Strain along [100] under uniaxial stress required for a given transverse strain of Cs2Te3 (Cmc2_1)

At what strain along [100] under uniaxial stress does Cs2Te3 (Cmc2_1) have a transverse strain of 0.58 %, within 0.06 %? Calculations with r2SCAN in VASP answer this. Of all possible settings, only -2, -1, +1 and +2 % are covered by calculations.

The first run, at +1 %, gives −0.27 %. At this point the value is too low. From physics, a crystal that is stretched in one direction usually shrinks across it, so −1 % comes next, with a result of 0.30 %. Drawing a straight line through the two latest results puts the target near −2.0 %. At −2 %, the nearest setting, the result is 0.60 %. The search is complete after three runs, since the result lies within the tolerance.